The aim was a mean nearest-neighbour distance of 2.4677 Å for Mo4Te3S5 (Cm), with a tolerance of 0.0004 Å, reached by varying the biaxial strain in the (100) plane. All runs were done in UPET 0.3.1 at the PET-OMat-S+D3(BJ) level. Runs were available for -1.5, -1, -0.5 and 0 %, and only for these.

The run at 0 % came first and yielded 2.4737 Å.

The value so far was too high. Because stretching a crystal usually moves its atoms apart, the next run used -1 %, which gave 2.4679 Å.

This was within the tolerance, and the search ended after two runs.